The question is which of 11 crystals of two elements has an electronic permittivity of 3.06, within 0.10. The electronic permittivity is calculated with PBEsol in VASP 6.6.1, for one candidate at a time.

The table below lists the minimum direct gap of each candidate. These values come from earlier calculations.

```
candidate,minimum direct gap (eV)
SrH2 (Pnma),3.7
MgCl2 (rutile),4.6
MgCl2 (Pnnm),4.8
ZrO2 (I4_1/amd),4.1
CsAu (CsCl type),1.3
CO2 (P3_221),6.3
SiO2 (C2),5.7
Rb2Se (antifluorite),2.2
SiC5 (P3m1),3.0
MgH2 (rutile),4.4
Ta2O5 (I4/mmm),1.6
```

The choice is guided by earlier results. For crystals of two elements, those with a larger minimum direct gap mostly show a lower electronic permittivity.

The search starts with SiO2. It gives 2.05.

The result is too low. The next candidate is MgH2, with a smaller minimum direct gap of 4.4 eV. It gives 4.13.

A straight line through the last two results puts the target at a minimum direct gap of about 5.1 eV. Of the candidates left, MgCl2 (Pnnm) comes nearest, at 4.8 eV. It gives 3.10.

So this crystal meets the target of 3.06. The search stops.